# Finding the strain along [0001] under uniaxial stress for a target maximum zone-centre phonon frequency without LO shift in GaBAs2 (R3m)

At which strain along [0001] under uniaxial stress does the maximum zone-centre phonon frequency without LO shift of GaBAs2 (R3m) come to 624.69 cm⁻¹, within 3.00 cm⁻¹? This is answered with calculations in GPAW, using PBEsol. We can run calculations at the following settings only: -1.5, 0, +1.5 and +3 %.

We begin with a run at 0 %. This gives 639.72 cm⁻¹. The result is above the target. A single run gives no direction. So a second run follows at +3 %, and it gives 603.01 cm⁻¹.

A straight line through the two latest runs suggests about +1.2 %. The run is made at +1.5 %, the closest available setting. It gives 623.13 cm⁻¹. This value is close enough to 624.69 cm⁻¹. The search ends after three runs.

The table below gives each run in turn. The sequence matches the order of the work.

```
strain (%)	max. phonon at Γ, no LO shift (cm⁻¹)
0	639.72
3	603.01
1.5	623.13
```